### Tuning the lattice parameter c of WSiO5 (I4mm) by pressure

Question: at which pressure does the lattice parameter c of WSiO5 (I4mm) reach 8.498 Å, within 0.010 Å? Calculations with vdW-DF2 in SIESTA 5.4.2 are used to answer it. Runs are available only at 0, 1.5, 3 and 6 GPa.

At 0 GPa, the starting point, the result is 8.591 Å. The value so far is too high. Since pressure usually shortens the lattice parameters, the next run moves to 3 GPa, which gives 8.464 Å. From the last two points, a linear estimate places the target at about 2.2 GPa. The run at 1.5 GPa, the closest setting, returns 8.528 Å. The search ends without a match. The target of 8.498 Å lies between the results for 1.5 GPa and 3 GPa, two neighbouring settings, but neither is within tolerance. The closest is 1.5 GPa, with 8.528 Å. A straight line between the two results reaches the target at about 2.2 GPa.

Below is the complete list of runs, kept in the order they were performed.

\begin{tabular}{lr}
\hline
pressure (GPa) & c (Å) \\
\hline
0 & 8.591 \\
3 & 8.464 \\
1.5 & 8.528 \\
\hline
\end{tabular}